The task is to find the biaxial strain in the (001) plane at which Na2GeO3 (Cmc2_1) has a volume per atom of 13.96 Å³, within 0.05 Å³, using r2SCAN in VASP. Calculations are available only at -3, -1.5, 0, +1.5 and +3 %.

A first run at 0 % yields 13.70 Å³.

The value so far is too low. Since stretching a crystal usually gives it more volume, the next setting is +1.5 %, which gives 13.97 Å³. The result is within the tolerance, and no further run is needed.